Among 14 crystals of three elements, a crystal with a refractive index of 1.924, within 0.030, was sought. The refractive index was calculated for one candidate at a time with PBEsol in VASP. Earlier calculations give the following values of the band gap for the candidates.

| candidate | structure | band gap (eV) |
|---|---|---|
| Ca6GeO8 | Fm-3m | 2.7 |
| NbCu3Se4 | P-43m | 1.3 |
| BaSrO2 | P4/mmm | 2.0 |
| MgCd2F6 | P-3m1 | 3.2 |
| La2MgS4 | spinel | 1.5 |
| LiPO3 | R-3c | 3.7 |
| NaNbO3 | R-3 | 4.1 |
| ZrHf2O6 | C222 | 4.6 |
| LaAlO3 | C2/m | 3.0 |
| MgCrO4 | I4_1/amd | 2.0 |
| PbCO3 | Pnma | 3.2 |
| SnPbO3 | R3m | 1.2 |
| AlAgS2 | I-42d | 1.8 |
| Mg2SeS | I-42d | 2.8 |

The choice of candidates relied on earlier results for crystals of three elements, in which the refractive index is mostly lower where the band gap is larger.

The calculation for LiPO3, taken first, yields 1.720.

This is below the target, so a crystal with a smaller band gap was chosen next: LaAlO3, whose band gap is 3.0 eV. It gives 1.938.

This crystal meets the criterion, and the search stops here.